The task: find among 17 crystals that contain tungsten one whose density is 15.440 g/cm³, within 0.400 g/cm³. I worked through the candidates one at a time with SevenNet-0 in SevenNet. For every candidate, the mean atomic mass is already known:

| candidate | mean atomic mass (u) |
|---|---|
| CdCuW2O8 (P2) | 56.0 |
| TiW2CN2 (P-6m2) | 75.9 |
| W2MoN3 (Imm2) | 84.3 |
| HfWN (P3m1) | 125.4 |
| TiTaW2 (P4mm) | 149.1 |
| TaNbWP3 (Amm2) | 91.8 |
| WP2 (C2/m) | 81.9 |
| W3MoO12 (P4mm) | 52.5 |
| TaPtIrW (Pmm2) | 188.0 |
| TiWC (P3m1) | 81.2 |
| NiWO4 (P2/c) | 51.1 |
| ZrHfW2C4 (C2/m) | 85.7 |
| WMo2N3 (P6_3/mmc) | 69.6 |
| Mn3W (Fm-3m) | 87.2 |
| Ti3WSi8 (Amm2) | 46.0 |
| CoWGe (P-62m) | 105.1 |
| Zr2HfWSi4 (Pm) | 82.1 |

Earlier results for crystals that contain tungsten show that those with a higher mean atomic mass mostly have a higher density, and I used this to guide my choice.

First up is Mn3W, with a density of 11.631 g/cm³. The value is too low, so the next candidate has a higher mean atomic mass: HfWN, at 125.4 u, giving 15.246 g/cm³. So this is the crystal the search was meant to find.